The aim is to find the pressure at which WMoO6 (Cmm2) has a lattice parameter b of 10.6091 Å, to within 0.0090 Å. I use PET-OMAD-S in UPET 0.3.1. I can run calculations only at the following settings: 0, 3, 6 and 9 GPa.

At 3 GPa, the result is 10.6639 Å. Result so far: too high. It is known that pressure usually shortens the lattice parameters, which points to 9 GPa. That run gives 10.5474 Å.

Drawing a straight line through the last two results puts the target near 5.8 GPa. At 6 GPa, the nearest setting, I obtain 10.6037 Å. That is within the tolerance, so the search ends here.